In this example we had 11 crystals that contain selenium and wanted to find one with a minimum direct gap of 1.0 eV, within 0.1 eV. We calculated the minimum direct gap with RPBE in GPAW, one candidate at a time. Before these calculations, the crystal structures had been relaxed with r2SCAN.

To guide the search, we used the mean atomic mass, which was already known for all candidates. The table below gives it.

```
candidate             mean atomic mass (u)
HfTiSe4 (P2_1/m)                      90.4
PbSe (rock salt)                     143.1
Li2Se (antifluorite)                  31.0
NbCu3Se3S (R3m)                       69.1
Cd4Te3Se (Pmm2)                      113.9
SiSnSe4 (I-4)                         77.1
In5CuSe4S4 (Cmm2)                     77.3
HfSe2 (P2_1/c)                       112.1
Zr3TiSe2O6 (Pm)                       48.0
SiGeSnSe6 (Cc)                        77.0
Cs6Se2ICl (P-6m2)                    111.8
```

Among crystals that contain selenium, a higher mean atomic mass had mostly gone together with a smaller minimum direct gap in earlier results. This pattern helped us decide which candidate to try. Our first calculation was for Cd4Te3Se, which gave 0.7 eV. We were below the target. Following the rule of thumb, we tried HfSe2, whose mean atomic mass of 112.1 u is lower. The result was 0.9 eV. Since this matched the target of 1.0 eV closely enough, we had found the crystal we wanted.